This entry tracks the search for the share of Al replaced by In that brings the formation energy of YAl3N4 (Cmmm) to −0.65 eV/atom, within 0.05 eV/atom, using PET-OMat-S calculations in UPET 0.3.1. We only have calculations at 0, 33.3, 66.7 and 100 %, so those are the settings to choose from.

The first run, at 100 %, gives −0.26 eV/atom. An extreme setting was tried first. The value there is too high. Only one direction is left open. Setting 66.7 % is run next. It yields −0.52 eV/atom. Right direction, too small a step. A run further along, at 33.3 %, comes out at −0.67 eV/atom. That result is within the tolerance, which ends the search. For exactly −0.65 eV/atom, interpolation between the runs suggests about 37.8 %.